For B2PN (P3m1), the share of P replaced by As that brings the maximum zone-centre vibration frequency to 985.01 cm⁻¹ within 1.00 cm⁻¹ was sought through calculations with LDA in VASP. No settings other than 0, 33.3, 66.7 and 100 % can be used in the calculations.

The calculation at 33.3 %, the first of the series, gave 981.27 cm⁻¹. As the value was too low and the direction of change was not yet known, a second run was made at 0 %. It gave 985.57 cm⁻¹. As this falls within the tolerance, no further settings were examined.